The strain along [010] under uniaxial stress is sought at which Al2GaInSb3As (Pm) has a uniaxial stress of 0.7 GPa within 0.2 GPa. Each run is an r2SCAN calculation in VASP. Settings other than -2, -1, +1 and +2 % are not available.

At +2 %, the first result is 1.6 GPa.

So far the value is too high, and more stretching needs more tensile stress. This points to +1 %, which gives 0.8 GPa.

The target 0.7 GPa is met within the tolerance, which ends the search after two runs.